Which value of the biaxial strain in the (001) plane gives GeSnPb5C5 (Cm) the required density

We want the biaxial strain in the (001) plane that brings the density of GeSnPb5C5 (Cm) to 8.90 g/cm³, with a tolerance of 0.02 g/cm³. To find it, we run calculations with PET-OMAD-S in UPET at several settings. Only the settings 0, +1, +2 and +3 % are open to us, so we work with these.

At 0 %, the first calculation gives 9.03 g/cm³. With the result too high, we use a piece of physics: stretching a crystal usually lowers its density. That puts the next setting at +2 %, and the calculation gives 8.78 g/cm³. The last two runs define a straight line that meets the target at around +1.0 %. At +1 %, the closest setting, we get 8.91 g/cm³. This is within the tolerance, so the search ends here.